The aim was to find, among 9 films that contain aluminium, one whose ionisation energy is 4.40 eV to within 0.05 eV. I used PBE in VASP 6.6.1 and calculated one candidate at a time. For each candidate, the band gap is already known from earlier calculations. I collect these values in the following table.

<table>
<tr><th>candidate</th><th>crystal structure</th><th>film</th><th>band gap (eV)</th></tr>
<tr><td>ScAlInN3(11-20)</td><td>P3m1</td><td>9.4 Å</td><td>0.37</td></tr>
<tr><td>ScAlGaN3(11-20)</td><td>P3m1</td><td>9.2 Å</td><td>1.11</td></tr>
<tr><td>Al3PN2(110)</td><td>Cmc2_1</td><td>15.1 Å</td><td>2.36</td></tr>
<tr><td>Al5Ga5Sb4As6(11-20)</td><td>–</td><td>10 Å, Sb at the surface</td><td>0.40</td></tr>
<tr><td>AlAs(110)</td><td>zinc blende</td><td>4.0 Å</td><td>1.93</td></tr>
<tr><td>YAl3N4(010)</td><td>Cm</td><td>6.6 Å</td><td>2.01</td></tr>
<tr><td>YScAlInN4(010)</td><td>Cm</td><td>5.3 Å</td><td>0.79</td></tr>
<tr><td>Al2Ga2InSb5(11-20)</td><td>R3m</td><td>4.5 Å</td><td>1.15</td></tr>
<tr><td>Al2SeS(100)</td><td>Pmn2_1</td><td>11.2 Å</td><td>1.22</td></tr>
</table>

Among films that contain aluminium, earlier results show that those with a larger band gap mostly have a higher ionisation energy. I used this to guide the choice.

My first calculation was for Al3PN2(110). The result is 5.66 eV. That is too high, so I turned next to a crystal with a smaller band gap: ScAlGaN3(11-20), whose band gap is 1.11 eV. It gives 4.38 eV. This crystal is the one I was looking for.